Suppose we need a crystal with a surface energy of 1.31 J/m², within 0.07 J/m², from a set of 13 films that contain aluminium. Calculations with PBE in VASP are done for one candidate after another.

The table below lists the mean nearest-neighbour distance of each candidate, taken from earlier calculations.

```
candidate	crystal structure	film	mean nearest-neighbour distance (Å)
AlAs(10-10)	wurtzite	10.5 Å	2.44
Al5As3P2(11-20)	R3m	6.0 Å	2.40
Al2Cd(100)	I4/mmm	10.6 Å	2.84
Al6Co(010)	Immm	3.8 Å	2.48
Al3GaSb3As(11-20)	R3m	10.8 Å	2.60
AlIn2As3(010)	Cc	6.4 Å	2.53
AlGaInAs3(010)	Cm	4.2 Å	2.46
Al2InBi2As(010)	Cm	8.9 Å	2.61
AlGaInSb3(11-20)	P3m1	9.0 Å	2.71
RbAlO2(010)	Pna2_1	8.0 Å	2.01
NbAlCo2(110)	P4/mmm	5.9 Å	2.52
MgAl2C2(10-11)	P-3m1	10.5 Å	2.08
Al2BN3(100)	Cmc2_1	13.4 Å	1.69
```

Since earlier results for films that contain aluminium show that a larger mean nearest-neighbour distance mostly goes with a lower surface energy, this trend serves as a guide in the search.

For Al3GaSb3As(11-20), the first candidate, the result is 0.50 J/m². Being below the target, this points to a smaller mean nearest-neighbour distance, so we try Al5As3P2(11-20) at 2.40 Å. It yields 0.81 J/m². Joining the two most recent results by a straight line, the target should lie at a mean nearest-neighbour distance of roughly 2.08 Å. We therefore try MgAl2C2(10-11) (2.08 Å) and obtain 1.45 J/m². A search of this kind can end without a result, and this one did. The rule that steered the search, together with the values already obtained, places the wanted mean nearest-neighbour distance between 2.08 Å and 2.40 Å. None of the remaining candidates lies in that interval, and the closest result, 1.45 J/m², belonged to MgAl2C2(10-11).